At which share of Si replaced by Ge does the volume per atom of Si3SnO8 (C2) reach 15.158 Å³, within 0.003 Å³? Calculations with r2SCAN in the unnamed code answer this. The available settings are 0, 33.3, 66.7 and 100 %, and no others.

The first run is at 33.3 %. It gives 15.152 Å³.

This is below the target. With only one run, the direction is unclear. So we also run at 100 %. The result is 15.310 Å³.

The results at 33.3 % and 100 % bracket the target. The next run is at 66.7 %, which lies in between. It gives 15.160 Å³.

This is within the tolerance. The search ends.

To hit 15.158 Å³ exactly, interpolation suggests a setting of about 58.3 %.